# Locating the pressure at which GaIn3TeSe3 (P3m1) attains a target maximum zone-centre phonon frequency without LO shift

For GaIn3TeSe3 (P3m1), we seek the pressure that yields a maximum zone-centre phonon frequency without LO shift of 256.6 cm⁻¹ to within 0.5 cm⁻¹, by means of PET-OMat-S+D3(BJ) calculations in UPET. Runs are available exclusively at 0, 0.5, 1 and 2 GPa, and no intermediate settings were examined.

Starting at 1 GPa, we obtain 250.5 cm⁻¹. The value so far is below the target. To establish the direction of change, a second run is made at 0 GPa, returning 247.2 cm⁻¹. The direction of the last step was incorrect. Reversing to 2 GPa gives 256.6 cm⁻¹. As this matches 256.6 cm⁻¹ within the tolerance, the procedure is complete after three runs.